# Setting the transverse strain of WMoSe2S2 (P-6m2) through adjustment of the strain along [1-100] under uniaxial stress

Using GPAW with PBE+D3(BJ), a series of runs is made to locate the strain along [1-100] under uniaxial stress at which the transverse strain of WMoSe2S2 (P-6m2) matches 0.09 % to within 0.02 %. The available runs are restricted to -1, -0.5, +0.5 and +1 %.

The search begins at +0.5 %, where the value is -0.09 %. The value so far is too low. Since a crystal that is stretched in one direction usually shrinks across it, the next setting lies on the side this indicates, and -0.5 % gives 0.09 %. That lies within tolerance of the target of 0.09 %, and the search stops after two runs.